Using VASP 6.6.1 with PBEsol, I searched for the strain along [11-20] under uniaxial stress at which the minimum direct gap of ZrRuN2 (R-3m) comes to 0.626 eV, within 0.005 eV. The runs are limited to the following settings: -3, -1.5, 0, +1.5 and +3 %.

At 0 % the result is 0.724 eV.

Above target. To see which way to go, the next run is at -3 %, with 0.626 eV.

This one is inside the tolerance, and the search ends with two runs.